Which of 10 crystals of four elements has a band gap of 1.792 eV, within 0.090 eV? To answer this, candidates are calculated one after another with LAK in VASP 6.6.1. The calculations used crystal structures that had been relaxed beforehand with PBE.

The candidates and their known mean atomic masses are listed in the table.

```
candidate,structure,mean atomic mass (u)
AlIn4SbAs6,C222,88.1
Sr2HfSnO6,P4/mmm,56.8
ScTaSn2O6,Pmm2,55.9
AlGaIn2As4,Pm,78.3
NbPb2SbO6,Amm2,72.5
BaSrTi2O6,Fm-3m,41.7
Li2TaNbSe6,R3,76.2
HfTi2Ta2N5,R3m,70.6
GeSb2Te2S2,Imm2,90.8
LiAlSn2O6,Pmm2,36.7
```

The choice was guided by earlier results for crystals of four elements, among which those with a higher mean atomic mass mostly have a smaller band gap.

1. For the first candidate, GeSb2Te2S2, the result is 0.000 eV.
2. Too low, so a crystal with a lower mean atomic mass is tried: Sr2HfSnO6, at 56.8 u, which gives 3.531 eV.
3. A linear estimate from the last two results points to a mean atomic mass of about 73.5 u. The closest remaining candidate is NbPb2SbO6, with 72.5 u, which gives 1.766 eV.

This crystal meets the target within the tolerance, which ended the search after three runs.